For CuCl (wurtzite), the strain along [1-100] under uniaxial stress is varied until the mean nearest-neighbour distance equals 2.3483 Å within 0.0008 Å. Each run is a PBE calculation in GPAW. Calculations can be carried out for -2, -1, 0, +1 and +2 % only, and at no other setting.

The first run, at +1 %, gives 2.3445 Å. Status: too low. Because stretching a crystal usually moves its atoms apart, the search moves to +2 %, which yields 2.3478 Å. The target of 2.3483 Å is met within tolerance, and the search stops here.